### Dependence of the surface energy of FeCo2 (P-6m2) on thickness of a film with (11-20) faces

For FeCo2 (P-6m2), the thickness of a film with (11-20) faces is sought at which the surface energy comes to 2.369 J/m², with a tolerance of 0.005 J/m². The runs are PET-OMat-S calculations performed in UPET. The available runs are restricted to 3.7, 4.9, 6.1 and 7.3 Å, and no intermediate settings can be computed.

The initial run is made at 3.7 Å and yields 2.473 J/m². The search began at an extreme of the available settings. The value obtained there was too high, which leaves only settings on one side. Of these, 4.9 Å is taken next and gives 2.424 J/m². The last step was in the correct direction but too small. A further step to 7.3 Å yields 2.370 J/m². The target, 2.369 J/m², is thus reached within the tolerance after three runs.

For reference, the runs described above are tabulated below in the sequence in which they were carried out.

| thickness (Å) | surface energy (J/m²) |
|---|---|
| 3.7 | 2.473 |
| 4.9 | 2.424 |
| 7.3 | 2.370 |